The question is which of 13 crystals of space group P4/mmm has an effective electron mass of 0.31 mₑ, within 0.02 mₑ. We calculate the effective electron mass with PBE in SIESTA, one candidate at a time. We did not relax the structures with the same method. They had been relaxed with r2SCAN before these calculations.

For each candidate, the minimum direct gap is known from previous calculations, as listed below.

| candidate | minimum direct gap (eV) |
|---|---|
| KLaHf2O6 | 3.68 |
| KYHf2O6 | 3.39 |
| Ba2TiPbO6 | 1.14 |
| HfPbSO2 | 1.49 |
| Cs2ZnPbBr6 | 2.04 |
| SrCaTi2O6 | 2.15 |
| HfSnSO2 | 0.71 |
| Cs2CdPbBr6 | 2.06 |
| SrZrAl2O6 | 2.31 |
| HfGeSO2 | 0.97 |
| Ba4CaSn5O15 | 1.27 |
| Ba2ZrPbO6 | 0.71 |
| Ba2SrTi3O9 | 2.01 |

We let earlier results guide the search. For crystals of space group P4/mmm, those with a larger minimum direct gap have mostly shown a larger effective electron mass.

For the first candidate, KYHf2O6, the result is 0.50 mₑ.

That is too high, so the next candidate should have a smaller minimum direct gap. We chose SrZrAl2O6, whose minimum direct gap is 2.31 eV, and it gives 0.61 mₑ.

Against the rule of thumb, SrZrAl2O6 takes us further from the target. Clearly the minimum direct gap is not the only factor. Since the value is too high, we picked Ba2ZrPbO6, which has a smaller minimum direct gap of 0.71 eV. The result is 0.19 mₑ.

From a linear estimate through the last two points, the target corresponds to a minimum direct gap near 1.17 eV. The closest candidate left is Ba2TiPbO6, at 1.14 eV, which yields 0.29 mₑ.

This crystal is the one we were looking for, so the search stops here.